At which biaxial strain in the (0001) plane does the density of Ni3Pb2S2 (R-3m) come to 8.94 g/cm³, within 0.02 g/cm³? This was answered with PBEsol calculations in GPAW. Runs were possible only at -2, -1, 0, +1 and +2 %.

The first run, at 0 %, gave 9.04 g/cm³.

The value so far was too high. Since stretching a crystal usually lowers its density, the next run used +1 %, which gave 8.94 g/cm³.

This was within the tolerance, and the search for 8.94 g/cm³ ended after two runs.